Using PBE in the unnamed plane-wave code, I search for the pressure at which the band gap of KF (rock salt) equals 7.98 eV, within 0.03 eV. I can only run the calculation at the following settings: -2, -1, 0, 0.9, 2.1, 4.5, 9, 15, 22.5 and 30 GPa.

I start with a run at 0 GPa and obtain 5.96 eV. This falls short of the target. To learn which way the value moves, I need a second run, and at 2.1 GPa I get 6.28 eV. The linear estimate from the last two runs puts the target at about 13.26 GPa. The nearest setting I can use is 15 GPa, and there I get 7.51 eV. A linear estimate based on the last two runs gives about 19.93 GPa. Since 22.5 GPa is the nearest setting available, I run it and find 7.93 eV. The direction was right and the step too small. At 30 GPa, further on, the value is 8.00 eV. That meets the tolerance, and the search is complete. Between the runs, an interpolation places exactly 7.98 eV at roughly 27.857 GPa.